For ZrHfO4 (I4_1/a), we search for the strain along [001] under uniaxial stress at which the band gap equals 4.184 eV within 0.006 eV. All runs use PBE in VASP 6.6.1. The set of possible settings consists of -1, -0.5, 0, +0.5 and +1 % and nothing in between.

We begin with 0 %. The result is 4.278 eV. The value is too high. A single run cannot show the direction, so a second run at +1 % follows and gives 4.312 eV. We reverse direction and run at −0.5 %, which gives 4.235 eV. A linear estimate puts the target at about −1.49 %. The closest available setting is −1 %, which yields 4.188 eV. The result meets the target 4.184 eV within the tolerance, and we stop here after four runs.